TiAlRu (Amm2): the strain along [001] under uniaxial stress for a given volume per atom

At which strain along [001] under uniaxial stress does the volume per atom of TiAlRu (Amm2) reach 15.22 Å³, within 0.02 Å³? Calculations with PET-OMAD-S in UPET 0.3.1 answer this. Runs are possible only at -3, -1.5, 0, +1.5 and +3 %.

The first run is at 0 % and gives 15.05 Å³.

So far the value is too low. It is known that stretching a crystal usually gives it more volume. This points to +1.5 % as the next setting. The result is 15.13 Å³.

By a straight line through the last two results, the target lies at about +3.2 %. The nearest setting available is +3 %. There the result is 15.22 Å³.

This is within the tolerance of the target. The search ends with three runs in total.

Each run above appears in the table below. The rows follow the order of the runs.

| strain (%) | volume per atom (Å³) |
|---|---|
| 0 | 15.05 |
| 1.5 | 15.13 |
| 3 | 15.22 |